# Finding the biaxial strain in the (001) plane at which Ni3Ru5 (Pmm2) reaches a target mean nearest-neighbour distance

The question here is the biaxial strain in the (001) plane at which the mean nearest-neighbour distance of Ni3Ru5 (Pmm2) comes to 2.522 Å, within 0.003 Å. It is answered by calculations with PET-OMat-S in UPET 0.3.1. Calculations can be done at -3.6, -2.4, -1.2 and 0 % and at no other setting.

The first value, obtained at 0 %, is 2.585 Å. It is known that stretching a crystal usually moves its atoms apart. With the current value too high, the search continues at −1.2 %, which yields 2.564 Å. A straight line through the two latest results crosses the target near −3.6 %. The closest available setting is −3.6 %, and it yields 2.524 Å. The result lies close enough to 2.522 Å, so the search stops after three runs.